**Searching crystals of space group R32 for a chosen volume per atom**

We are looking for a crystal with a volume per atom of 14.754 Å³, within 0.300 Å³, among 11 crystals of space group R32. The volume per atom of each candidate is calculated with r2SCAN in VASP, one by one.

Here is the known mean atomic mass for each candidate:

\begin{tabular}{lr}
\hline
candidate & mean atomic mass (u) \\
\hline
CaAl2SnO6 & 30.9 \\
HgPbO3 & 91.2 \\
LaLuAl2O6 & 46.4 \\
MgAl2SnO6 & 29.3 \\
Nb3Al2W3 & 110.5 \\
BaAl2SnO6 & 40.6 \\
Nb3Ga2W3 & 121.2 \\
ZrBe5 & 22.7 \\
Ru5Mo3 & 99.2 \\
SrAl2SnO6 & 35.6 \\
CaHfAl2O6 & 36.9 \\
\hline
\end{tabular}

For crystals of space group R32, earlier results show that mean atomic mass and volume per atom tend to rise together: a higher mean atomic mass mostly means a larger volume per atom. We use this to pick the next candidate.

Nb3Al2W3 goes first, and its volume per atom comes out at 16.322 Å³.

The value lies above the target. A crystal with a lower mean atomic mass should help, so HgPbO3 (91.2 u) is next, giving 14.648 Å³.

That matches the target of 14.754 Å³, so this crystal is the one the search was after.